Which pressure brings the volume per atom of Cr2FeRuN (P4/mmm) to 10.666 Å³, within 0.008 Å³? The answer is sought with PBE in GPAW. Calculations are available only at the following settings: 0, 1.5, 3 and 4.5 GPa.

Starting at 0 GPa, the run gives 10.831 Å³. So far the result is too high. It is known that pressure lowers the volume per atom. The search therefore continues with 1.5 GPa and obtains 10.775 Å³. Drawing a straight line through the last two results puts the target near 4.4 GPa. At the nearest setting, 4.5 GPa, the result is 10.667 Å³. That falls within the tolerance, which ends the search. It took three runs in total.

The table below lists every run described above, in the order in which it was made.

```
pressure (GPa),volume per atom (Å³)
0,10.831
1.5,10.775
4.5,10.667
```